The question addressed is which uniaxial strain along x brings the minimum direct gap of SnSe2 (CdI2 type) to 1.03 eV, within 0.02 eV. Answers are obtained from PBE+D3(BJ) calculations carried out in the unnamed code. Within this study, a crystal can be evaluated at -3, -2.5, -2, -1, -0.5, 0, +0.5, +1, +1.5, +2, +2.5 and +3 % only.

A first calculation is made at +1 % and returns 0.73 eV. As the result falls short of the target and its dependence on the setting is not yet known, a second point is taken at +3 %, which gives 0.57 eV.

This step went in the wrong direction, so the search turns to 0 %, on the opposite side. The result is 0.82 eV. Drawing a straight line through the two most recent points, one expects the target at roughly -2.52 %. The run at -2.5 %, the nearest available setting, gives 1.04 eV. The result lies within the tolerance, so the search is concluded.